The question considered here is which pressure gives OsO2 (rutile) a volume per atom of 10.644 Å³, to within 0.030 Å³. It is answered with PBE calculations carried out in SIESTA. The set of settings at which calculations were possible is limited to 0, 5, 10 and 15 GPa.

At 0 GPa, the initial run yields 10.851 Å³. The value obtained so far is too high. Since pressure lowers the volume per atom, the next run uses 10 GPa, which gives 10.495 Å³. Drawing a straight line through the two most recent results suggests about 5.8 GPa. The run is therefore made at 5 GPa, the nearest available setting, and yields 10.662 Å³. The target is thus reached within the tolerance, and the search ends here.